Which of 8 crystals of space group I-4 has a maximum zone-centre phonon frequency without LO shift of 702.32 cm⁻¹, within 20.00 cm⁻¹? The maximum zone-centre phonon frequency without LO shift is calculated with SevenNet-0+D3(BJ) in SevenNet, one candidate at a time. The table gives the mean nearest-neighbour distance of every candidate from earlier calculations.

| candidate | mean nearest-neighbour distance (Å) |
|---|---|
| ZrSi2GeO8 | 1.7210 |
| ZrHfGeSnO8 | 1.9400 |
| In2HgS4 | 2.4968 |
| YNbSi2O8 | 1.7420 |
| BSbO4 | 1.5511 |
| ZrHfGe2O8 | 1.8475 |
| Li2GePbTe4 | 2.7062 |
| ZrHfTiGeO8 | 1.8763 |

Within crystals of space group I-4, earlier results show mean nearest-neighbour distance and maximum zone-centre phonon frequency without LO shift mostly moving in opposite directions, a larger mean nearest-neighbour distance with a lower maximum zone-centre phonon frequency without LO shift. This guides the search. ZrHfTiGeO8 is calculated first and gives 739.09 cm⁻¹. This is too high, so the next candidate has a larger mean nearest-neighbour distance: ZrHfGeSnO8, with 1.9400 Å. It gives 713.18 cm⁻¹. ZrHfGeSnO8 meets the target with 713.18 cm⁻¹, after two runs.